## Tuning the volume per atom of ScAlO3 (C2/m) by strain along [010] under uniaxial stress

Calculations with MACE-MPA-0 in MACE are used to find the strain along [010] under uniaxial stress that brings the volume per atom of ScAlO3 (C2/m) to 10.422 Å³, within 0.010 Å³. Calculations can be done at -3, -2, -1 and 0 % and at no other setting.

Starting at 0 %, the result is 10.621 Å³. It is known that stretching a crystal usually gives it more volume. With the current value too high, the search continues at -1 %, which yields 10.553 Å³. A straight line through the last two runs reaches the target at about -2.9 %. The nearest setting available is -3 %, which gives 10.418 Å³. The run at -3 % gives 10.418 Å³, which meets the target. The search took three runs.

The runs discussed so far appear in the table below, in chronological order.

```
strain (%)  volume per atom (Å³)
0                         10.621
-1                        10.553
-3                        10.418
```